Using SevenNet-l3i5 in SevenNet, we look for the share of N replaced by C that brings the distance to the site's neighbours of TiSiGe2N4O2 (P1) to 1.8744 Å, within 0.0010 Å. Only the settings 0, 8.33, 12.5 and 25 % are available for runs.

The search begins with a run at 0 %, giving 1.8299 Å.
The first run used the setting at one end of the range, and its value came out too low. That leaves only the settings on one side, so 8.33 % is tried next. It gives 1.8710 Å.
The direction was right but the step too short. A run further on, at 12.5 %, gives 1.8740 Å.
That is within the tolerance, and the search is complete.